The task was to determine at which pressure RbKBrF (Pmmm) has a density of 3.508 g/cm³ to within 0.020 g/cm³. I answered it with PET-OMAD-S runs in UPET. I can only run calculations at the following settings: 0, 1, 2 and 3 GPa.

I started at 3 GPa and obtained 3.915 g/cm³.

The value so far is too high. Since pressure raises the density, I moved to 1 GPa, which gave 3.662 g/cm³.

A straight line through the last two runs reaches the target at about -0.2 GPa. The nearest available setting is 0 GPa, which gave 3.499 g/cm³.

The result lies within the tolerance of the target, so no further runs are needed.